# Dependence of the mean nearest-neighbour distance of Cs2AgBiBr6 (Fm-3m) on pressure

For Cs2AgBiBr6 (Fm-3m), the pressure is sought at which the mean nearest-neighbour distance equals 2.8600 Å within 0.0080 Å. All runs use TM in VASP 6.6.1. Of all possible settings, only 0, 2, 4 and 6 GPa are covered by calculations.

The search begins at 0 GPa, with a result of 3.0181 Å. The value so far is too high. Since pressure usually brings the atoms closer together, the next setting is 2 GPa, on the side this points to. It gives 2.9475 Å. Drawing a straight line through the two latest results puts the target near 4.5 GPa. At 4 GPa, the nearest setting, the result is 2.8968 Å. The last two runs, joined by a straight line, point to roughly 5.5 GPa. 6 GPa is the closest setting available and yields 2.8563 Å. Here the result is close enough to 2.8600 Å to fall within the tolerance, which ends the search.